## Setting biaxial strain in the (001) plane so that Ta5NbSb2 (P-4m2) has the wanted mean nearest-neighbour distance

The aim is to find the biaxial strain in the (001) plane at which Ta5NbSb2 (P-4m2) has a mean nearest-neighbour distance of 2.7355 Å, to within 0.0020 Å. The runs use PBE in VASP. The settings available for the runs are -2, -1, 0, +1 and +2 %, and no others.

First setting: 0 %. Result: 2.7244 Å. So far the result is too low. We know that stretching a crystal usually moves its atoms apart, so the next run uses +1 %. It gives 2.7294 Å. A straight line through the last two runs reaches the target at about +2.2 %. The nearest available setting is +2 %, which gives 2.7346 Å. That result is close enough to the target of 2.7355 Å, and we stop after three runs.

Below is the full list of runs, kept in the order in which they were done.

| strain (%) | mean nearest-neighbour distance (Å) |
|---|---|
| 0 | 2.7244 |
| 1 | 2.7294 |
| 2 | 2.7346 |